Density across crystals of three elements: progress toward a match

Using PET-OMat-S in UPET 0.3.1, we searched among 11 crystals of three elements for one whose density is 5.7 g/cm³, allowing a deviation of 0.3 g/cm³, and calculated the candidates one by one. The mean atomic mass of every candidate is already known and is listed in the table below.

```
candidate                  mean atomic mass (u)
Hf4NbC5 (I4/mmm)                             87
In5BiSb4 (Cm)                               127
SrMoO3 (cubic perovskite)                    46
TaMo2N3 (P-6m2)                              69
AlAsO4 (P-42_1m)                             28
CaMnBi2 (P4/nmm)                            128
ScTlTe2 (R-3m)                              126
Si2GeC2 (Cm)                                 31
TiTa3C4 (C2/m)                               80
AlB3N4 (Pm)                                  14
Ga3InN4 (P4/mmm)                             48
```

Among crystals of three elements, a higher mean atomic mass has generally gone together with a higher density in earlier results, so the search was steered accordingly.

Our starting point was AlB3N4, for which the calculation gave 3.1 g/cm³.

With the value below the target, we moved to Ga3InN4, whose mean atomic mass of 48 u is higher, and found 7.3 g/cm³.

A linear estimate from the latest two points places the target at a mean atomic mass of about 35 u, and Si2GeC2, whose mean atomic mass of 31 u is closest among those left, gave 4.1 g/cm³.

Drawing a straight line through the two most recent results points to a mean atomic mass of roughly 40 u. Among the candidates left, SrMoO3 lies closest, at 46 u, and its calculation returned 5.7 g/cm³.

With this result the sought crystal had been found, and no further candidates were examined.